### Choosing the thickness of a film with (110) faces for a set electron affinity in KCl (CsCl type)

This search looks for the thickness of a film with (110) faces that gives KCl (CsCl type) an electron affinity of 1.125 eV ± 0.004 eV. The runs are made with HSE06@PBE in GPAW 26.7.0. The geometries come from an earlier relaxation with PBE. Runs are possible only at 8.1, 10.8, 13.6 and 16.3 Å.

The first run, at 8.1 Å, gives 1.172 eV. The first run used a setting at one end of the range. Its value was too high. Only settings on one side remain. The next run uses 13.6 Å. It gives 1.102 eV.

The target lies between the results at 8.1 Å and 13.6 Å. So the next run is at 10.8 Å, between them. It gives 1.126 eV. This matches the target of 1.125 eV within the tolerance. The search stops here.

The following table gives all runs in sequence.

| thickness (Å) | electron affinity (eV) |
|---|---|
| 8.1 | 1.172 |
| 13.6 | 1.102 |
| 10.8 | 1.126 |